Task: among 13 crystals that contain indium, find one with an elastic constant C11 of 82.3 GPa, within 10.0 GPa. Each candidate is calculated in turn with MACE-MPA-0+D3(BJ) in MACE 0.3.16. Earlier calculations provide the mean nearest-neighbour distance. The table shows it for each candidate.

| candidate | mean nearest-neighbour distance (Å) |
|---|---|
| NbInC2 (P6_3mc) | 2.082 |
| YSc2In2N5 (R-3m) | 2.308 |
| In4I3Cl (P3m1) | 3.068 |
| Zn2AlGaIn2O8 (R3m) | 1.977 |
| AlGaIn2O6 (P-6m2) | 1.971 |
| ScZn3InO6 (R3m) | 2.012 |
| AlGaIn3As5 (R3m) | 2.529 |
| Y2GaInSe6 (P-6m2) | 2.651 |
| CuInS2 (R-3m) | 2.236 |
| AlInCu2O4 (P-3m1) | 1.905 |
| AlIn3O6 (R3) | 1.999 |
| Mg2In2Te2S3 (P-3m1) | 2.567 |
| ScGaIn2O6 (R3) | 2.054 |

Earlier results for crystals that contain indium show that a larger mean nearest-neighbour distance mostly goes with a lower elastic constant C11. We use this to choose. The first candidate is ScGaIn2O6. Its elastic constant C11 comes out as 285.1 GPa. That is too high. So a crystal with a larger mean nearest-neighbour distance is next: Y2GaInSe6, with 2.651 Å. It gives 74.1 GPa. This is the crystal we were looking for.